Target: a strain normal to the plane of -0.596 % for ZrNiSn (half-Heusler), within 0.100 %, to be reached by adjusting the biaxial strain in the (001) plane. Runs use PBEsol in GPAW. We can run at -2, -1, +1 and +2 %, nothing in between.

Run one is at -1 % and gives 0.584 %.

A crystal that is stretched in a plane usually gets thinner across it. With the current value too high, that points to +1 %, which gives -0.544 %.

Close enough to -0.596 %, and the search stops here.